We want to find the strain along [11-20] under uniaxial stress at which AlGa2N3 (P3m1) has a density of 5.33 g/cm³, to within 0.01 g/cm³. The calculations are done with PET-MAD-S 1.6+D3(BJ) in UPET 0.3.1. No settings other than -2.4, -1.2, 0, +1.2 and +2.4 % can be used for a run.

We begin with 0 %, which yields 5.27 g/cm³.

Known from physics: stretching a crystal usually lowers its density. With the current value too low, the search moves to -2.4 % and obtains 5.34 g/cm³.

The result is within the tolerance, which completes the search. In total we made two runs.

Between the runs, an interpolation puts the exact target of 5.33 g/cm³ near -2.06 %.